**Selecting one of the crystals of space group P-3m1 by its effective electron mass**

In this exercise, the effective electron mass of 13 crystals of space group P-3m1 is calculated candidate by candidate with PBE in VASP, until one is found at 0.93 mₑ within 0.03 mₑ.

For each candidate, the minimum direct gap has already been calculated. The table gives these values.

| candidate | minimum direct gap (eV) |
|---|---|
| Al2InN3 | 2.7 |
| YAl2N3 | 1.5 |
| ScGa3Cu4O8 | 1.3 |
| NaLiCu2Te2 | 0.8 |
| Ba2SrTi3O9 | 1.9 |
| SrCaMg2H8 | 2.5 |
| Rb3Ta2NbO9 | 2.0 |
| TiSiO4 | 3.2 |
| ScGa2InO6 | 2.1 |
| Lu3C2I | 0.4 |
| Zr2HfO6 | 3.7 |
| ScAl2GaO6 | 3.2 |
| Ca2MgF6 | 6.8 |

Since earlier results for crystals of space group P-3m1 show that a larger minimum direct gap mostly accompanies a larger effective electron mass, we let the minimum direct gap guide the choice.

1. The first candidate is SrCaMg2H8. Its effective electron mass comes out as 0.63 mₑ.
2. The result falls short of the target. We therefore turn to Zr2HfO6, whose minimum direct gap is larger at 3.7 eV, and obtain 0.91 mₑ.

The value is within the tolerance of the target, and this crystal is the one sought.